# Search over biaxial strain in the (111) plane for a target strain normal to the plane in BaS (rock salt)

At which biaxial strain in the (111) plane does the strain normal to the plane of BaS (rock salt) come to 1.087 %, within 0.100 %? Calculations with r2SCAN in VASP are used to answer this. Only the settings -1.5, -0.75, +0.75 and +1.5 % were available for the runs.

With the setting at +1.5 %, the first result is -1.396 %.
It is known that a crystal that is stretched in a plane usually gets thinner across it. With the current value too low, this points to +0.75 %, and the result there is -0.700 %.
According to a straight line through the two latest runs, the target should be met near -1.18 %. The nearest setting, -1.5 %, gives 1.347 %.
With the target bracketed by the runs at -1.5 % and +0.75 %, a setting in between, -0.75 %, comes next and yields 0.672 %.
None of the settings meets the tolerance. The results for -1.5 % and -0.75 %, which are neighbours, lie on either side of 1.087 %. Closest is -1.5 % with 1.347 %, and linear interpolation between the two places the target near -1.21 %.